The search covers 10 crystals that contain iodine. Minimum direct gap is calculated successively with optB88-vdW in VASP until a value within 0.1 eV of 1.5 eV is found.

The mean nearest-neighbour distance of each candidate is known from earlier calculations:

| candidate | structure | mean nearest-neighbour distance (Å) |
|---|---|---|
| Ca2PI | R-3m | 2.9749 |
| AgI | P4/nmm | 2.9183 |
| CdI2 | R-3m | 3.0272 |
| CuI | R3m | 2.6231 |
| CuI | P4/nmm | 2.6804 |
| TlI | rock salt | 3.5053 |
| CuI | zinc blende | 2.6265 |
| LiI | wurtzite | 2.7634 |
| TlI | Cmcm | 3.3601 |
| Cu4ICl3 | P-43m | 2.3896 |

In earlier results for crystals that contain iodine, mean nearest-neighbour distance and minimum direct gap mostly rise together: a larger mean nearest-neighbour distance means a larger minimum direct gap. This informs which candidate is tried. Candidate 1: CuI (R3m), result 1.1 eV. The value is too low. LiI, whose mean nearest-neighbour distance is larger at 2.7634 Å, is calculated next and gives 4.4 eV. Fitting a straight line to the last two points gives a mean nearest-neighbour distance of about 2.6401 Å. CuI (zinc blende), at 2.6265 Å, is the nearest match left. It yields 1.1 eV. Linear estimate from the last two results: mean nearest-neighbour distance ≈ 2.6431 Å. Nearest remaining candidate: CuI (P4/nmm) (2.6804 Å), result 1.5 eV. Search complete: this crystal meets 1.5 eV.